For MgZnSi2N4 (Pc), the aim is a band gap of 5.77 eV within 0.04 eV, reached by varying the pressure. The runs use HSE06@PBE in GPAW. The geometries used here come from an earlier relaxation with PBEsol. Calculations are available only at the settings 0, 5, 10 and 20 GPa.

The opening run is made at 0 GPa and gives 5.01 eV. The value from the first run, made at the end of the available range, is too low. The search accordingly moves to the settings that remain on one side, beginning with 5 GPa, which gives 5.23 eV. The last two runs, joined by a straight line, point to roughly 17.3 GPa. At 20 GPa, the closest setting that can be used, the result is 5.79 eV. With the result inside the tolerance, the search is complete after three runs.